Which of 14 crystals of three elements has a minimum direct gap of 3.7 eV, within 0.3 eV? The minimum direct gap is calculated for one candidate at a time with G0W0@HSE06 in VASP. Each crystal structure had been relaxed with PBEsol beforehand.

Below, the mean atomic mass is listed for each candidate. These values are already known.

```
candidate        mean atomic mass (u)
AlBN2 (P3m1)                     16.5
CrBiO3 (R3c)                     61.8
MgZnS2 (P-4m2)                   38.5
CsMnSb (P4/nmm)                 103.2
GaBN2 (P3m1)                     27.1
ScBN2 (P3m1)                     20.9
Al2AsP (Pmn2_1)                  40.0
AgBiTe2 (R3m)                   143.0
ScNbF8 (Amm2)                    29.0
NbGaF8 (Cmmm)                    31.5
ZnCd3S4 (P-43m)                  66.4
AgBiS2 (R3m)                     95.2
KTlO (C2/m)                      86.5
HgSnS2 (P3m1)                    95.9
```

Earlier results for crystals of three elements show that those with a higher mean atomic mass mostly have a smaller minimum direct gap. This guides the choice among the candidates. For MgZnS2, calculated first, the result is 4.6 eV. Too high. The next candidate should have a higher mean atomic mass, so we take CrBiO3 (61.8 u). Its result is 3.9 eV. This result lies within the tolerance, which identifies the crystal being searched for.